# Search for the thickness of a film with (110) faces at which TiAlCoCu (P4mm) reaches a given surface energy

The search looks for the thickness of a film with (110) faces that brings the surface energy of TiAlCoCu (P4mm) to 1.433 J/m² within 0.007 J/m², using SevenNet-0 calculations in SevenNet 0.13.0. Runs are possible only at 4, 5.9, 7.9 and 9.9 Å.

The first run, at 5.9 Å, gives 1.466 J/m². This is too high, and one run does not show which way to go, so a second run is made at 4 Å. It gives 1.557 J/m². Since the last step led away from the target, the search turns to 9.9 Å, which gives 1.407 J/m². Next run at 7.9 Å, between 5.9 Å and 9.9 Å, which bracket the target. It gives 1.429 J/m². The result lies within the tolerance of the target, and the search stops after four runs.